# Screening fluorine-doped crystals for a target substitution energy

This entry searches 16 fluorine-doped crystals for a substitution energy of 2.544 eV within 0.090 eV, calculating one candidate at a time by SevenNet-l3i5+D3(BJ) in SevenNet 0.13.0.

Earlier calculations give the following values of change in volume per atom for the candidates.

```
candidate   crystal structure                                                              defect  change in volume (%)
Sr2ZrHfO6                I4/m                                           F-doped, cell of 30 atoms                  1.18
YClO                   P4/nmm                                           F-doped, cell of 24 atoms                  0.39
MgZnGe2O6                  R3                                           F-doped, cell of 40 atoms                  1.57
CdO                  P4_2/mnm                                           F-doped, cell of 32 atoms                  1.03
MgZnO2                   Pmmn    F-doped, −2% biaxial strain in the (010) plane, cell of 32 atoms                  1.29
SnSiO4                   Cmmm                                           F-doped, cell of 24 atoms                  5.60
La2O3                    C2/m  F-doped, −1% biaxial strain in the (11-20) plane, cell of 30 atoms                  1.01
SiO2                   P3_121                                           F-doped, cell of 27 atoms                  7.76
ZrHf2TiO8                Pmm2                                           F-doped, cell of 24 atoms                  0.59
BaSr2Hf3O9             P4/mmm                                           F-doped, cell of 30 atoms                  1.00
Li6BrCl5                 P2/m                                           F-doped, cell of 24 atoms                 -2.88
LaClO                  P4/nmm                                           F-doped, cell of 24 atoms                  0.98
ZrTiPb2O6                Pmm2                                           F-doped, cell of 40 atoms                  0.18
HgO                      Pnma                                           F-doped, cell of 32 atoms                 -0.38
GaInO3                    R32                                           F-doped, cell of 40 atoms                  0.99
MgZn3O4                  R-3m                                           F-doped, cell of 32 atoms                  2.11
```

The choice is guided by a trend seen earlier for fluorine-doped crystals. Where the change in volume per atom is larger, the substitution energy is mostly higher as well.

Beginning with F-doped ZrHf2TiO8, I get -0.447 eV.

Too low. I therefore pick F-doped SiO2, whose change in volume per atom is larger at 7.76 %, and obtain 2.498 eV.

This crystal meets the target of 2.544 eV, so the search ends here.